# A search over crystals of space group I4_1/amd for a target minimum direct gap

Take 12 crystals of space group I4_1/amd. We look for a minimum direct gap of 3.2 eV, with a tolerance of 0.2 eV. We calculate one crystal after another with LDA in GPAW 26.7.0.

First, the known values. Earlier calculations give each candidate's volume per atom, as listed here.

| candidate | volume per atom (Å³) |
|---|---|
| SiO2 | 8.5 |
| LuVO4 | 12.2 |
| SnO2 | 13.3 |
| LiGaO2 | 8.6 |
| NaBiS2 | 22.1 |
| GeO2 | 10.3 |
| HfO2 | 13.6 |
| LiScO2 | 9.7 |
| TiO2 | 11.1 |
| YPO4 | 11.5 |
| SiGe2 | 21.4 |
| ZrSiO4 | 10.6 |

For crystals of space group I4_1/amd, a larger volume per atom mostly goes with a smaller minimum direct gap. That is what earlier results show. So it guides which candidate we pick.

1. We start with SnO2. The result is 2.3 eV.
2. That is too low. So we want a crystal whose volume per atom is smaller. We take TiO2, with a volume per atom of 11.1 Å³. It gives 2.4 eV.
3. We fell short. So we pick LiScO2, which has a smaller volume per atom of 9.7 Å³. The result is 3.9 eV.
4. The last two results define a straight line. That line reaches the target near a volume per atom of 10.4 Å³. So we take GeO2, at 10.3 Å³, and get 3.1 eV.

This meets 3.2 eV within the tolerance. So the search has found its crystal.